Which of 11 crystals that contain tungsten has a volume per atom of 11.0 Å³, within 0.2 Å³, is determined with PBE in GPAW, the volume per atom being calculated for one candidate at a time. Each candidate is listed below with its mean atomic mass, known in advance.

```
candidate         mean atomic mass (u)
W2Mo3 (C2/m)                     131.1
W3Si5Ge (Cm)                      85.0
CoNiW2 (P4/mmm)                  121.3
TiNbWN3 (Imm2)                    61.1
LiRu2W (Heusler)                  98.2
Co2WMoO8 (P2)                     43.8
W5N6 (P6_3/mcm)                   91.2
ZrVW (Imma)                      108.7
CuW (R-3m)                       123.7
Co3AgW2 (R-3m)                   108.7
NaW7 (P-4m2)                     163.7
```

Among crystals that contain tungsten, a larger volume per atom is mostly seen where the mean atomic mass is higher, according to earlier results. This guides the selection.

The first candidate is NaW7, for which a volume per atom of 16.5 Å³ is obtained. Too high a value is obtained, so the search moves to a lower mean atomic mass. For W3Si5Ge, with 85.0 u, the result is 14.0 Å³. Since the target has been exceeded, Co2WMoO8 is chosen for its lower mean atomic mass of 43.8 u, and it gives 10.9 Å³. With this result, the search is concluded. This crystal meets the target.